# Picking one of the crystals that contain gallium by its band gap

Among 11 crystals that contain gallium, we look for a band gap of 1.4 eV. Anything within 0.1 eV will do. The band gap comes from r2SCAN calculations in the unnamed code, done for one candidate after another. We already know the volume per atom of every candidate from earlier calculations. Here they are.

```
candidate	structure	volume per atom (Å³)
La3GaN4	Pm	19.01
GaP	Cmcm	18.47
Ga3InAs4	I-42m	24.09
GaCd2	I4/mmm	21.33
Ga3AlN4	P-43m	11.13
Ga2InN3	Cmc2_1	12.61
Ga4AsN3	I-42m	13.70
GaIn2P3	P3m1	23.92
GaN	Fmm2	14.02
Ga2SbAs	I-42d	25.64
Ga2O3	P-3m1	10.61
```

Here a rule from crystals that contain gallium helps. As the volume per atom goes up, the band gap mostly goes down in these crystals. We choose accordingly.

We start with Ga3InAs4. The result is 0.6 eV.

To bring the value up, the next candidate has a smaller volume per atom: GaP (18.47 Å³). The result is 0.0 eV.

Against expectation, GaP moved us away from the target. The volume per atom does not settle everything. We continue the search. Since the value is too low, a crystal with a smaller volume per atom is chosen next. This is Ga2O3, with 10.61 Å³, and it gives 3.1 eV.

From a straight line through the last two results, we expect the target near a volume per atom of 14.92 Å³. Among those left, GaN is nearest, with 14.02 Å³. There we get 1.4 eV.

We have found the crystal we were looking for. The search is over.